### Selection of a crystal with a chosen density from crystals that contain selenium

Which of 13 crystals that contain selenium has a density of 4.454 g/cm³, within 0.200 g/cm³? The density is calculated with PBE in VASP, one candidate at a time. Listed below is the mean atomic mass, already available, for each candidate.

| candidate | structure | mean atomic mass (u) |
|---|---|---|
| TiInSe3 | cubic perovskite | 80 |
| FeBiSe3 | cubic perovskite | 100 |
| TiGeSe4 | P1 | 73 |
| Mg3Se | Immm | 38 |
| ZnBe2Te2Se | I4/mmm | 70 |
| As2Se | CdI2 type | 76 |
| KPd2Se2I | P4mm | 89 |
| Be3Se4 | P-4m2 | 49 |
| Si5Se | P4/mmm | 37 |
| TmTaSe4 | P4/mmm | 111 |
| Be2SeO2 | P-3m1 | 26 |
| SnPb5Se6 | Pm | 136 |
| ScSnSe3 | cubic perovskite | 80 |

Previous results for crystals that contain selenium relate the two properties. Those with a higher mean atomic mass mostly have a higher density, and this directs the choice.

The calculation for Si5Se, the first candidate, yields 3.819 g/cm³. To raise the value, a candidate with a higher mean atomic mass is taken: Be3Se4, at 49 u. The result is 4.286 g/cm³. The search is complete. This crystal is the one that was looked for.